## Cd2TeSe (P3m1): determination of the biaxial strain in the (0001) plane that yields a target strain normal to the plane

The target is a strain normal to the plane of −1.13 % for Cd2TeSe (P3m1), with an accepted deviation of 0.20 %. The required biaxial strain in the (0001) plane is found from a series of PBE calculations in GPAW. The available settings are limited to -3, -1.5, +1.5 and +3 %, and no runs are possible at other values.

The search is started at −1.5 %, where 1.17 % is found.

Because a crystal that is stretched in a plane usually gets thinner across it and the current value is too high, +3 % is chosen for the next run. It yields −2.25 %.

A linear estimate places the target at about +1.5 %. Since +1.5 % is the nearest setting available, the next run is made there, with a result of −1.14 %.

The search therefore ends, the target of −1.13 % having been reached within the tolerance after three runs.